### Crystals that contain cadmium screened for a given longitudinal speed of sound

The task was to find which of 12 crystals that contain cadmium had a longitudinal speed of sound of 5.01 km/s, within 0.07 km/s. The longitudinal speed of sound was calculated with PET-MAD-S 1.6 in UPET for one candidate at a time. The following table lists the mean atomic mass, already known for each candidate.

| candidate | mean atomic mass (u) |
|---|---|
| SrCd3F8 (Pm-3m) | 48.1 |
| AlCd2AgSe4 (I-42m) | 84.4 |
| InCd2SbS4Br2 (Cm) | 74.9 |
| MgZnCd2Te4 (P-4m2) | 103.1 |
| CaCdBiF (P4/nmm) | 95.1 |
| CdHgS2 (Pmn2_1) | 94.3 |
| Y3AlCdS7 (P6_3) | 52.5 |
| CaCd2P2 (P-3m1) | 65.4 |
| Cd3Sn2PbS6 (Pm) | 81.2 |
| CdSn3S4 (R-3m) | 74.6 |
| BaCd2As2 (P-3m1) | 102.4 |
| TlCdI3 (Cmcm) | 139.5 |

We used a trend seen in earlier results for crystals that contain cadmium: a higher mean atomic mass mostly went with a lower longitudinal speed of sound.

First, InCd2SbS4Br2 was calculated, giving a longitudinal speed of sound of 3.08 km/s. The value fell short of the target, so the search turned to a crystal with a lower mean atomic mass, Y3AlCdS7 at 52.5 u. The result was 5.03 km/s. This crystal met the requirement, and no further candidates were checked.